We want the volume per atom of HfTiO4 (Pmn2_1) to equal 19.14 Å³, within 0.04 Å³. The setting we vary is the biaxial strain in the (010) plane. Each run is a MACE-MPA-0 calculation in MACE 0.3.16. Only the following settings can be chosen for a run: -3.6, -2.4, -1.2 and 0 %.

Let us start with -2.4 %. The result is 18.80 Å³. The current value is too low. Here the physics helps, since stretching a crystal usually gives it more volume. The next setting is therefore 0 %. It gives 19.23 Å³. One result is above the target and one is below. They come from -2.4 % and 0 %. So we run at -1.2 %, between them, and obtain 19.02 Å³. Look at -1.2 % and 0 %. No other setting lies between them. The target of 19.14 Å³ falls between their results. But both results miss the tolerance. So the search ends with 0 % as the closest, at 19.23 Å³. Drawing a straight line between the two results gives about -0.5 %.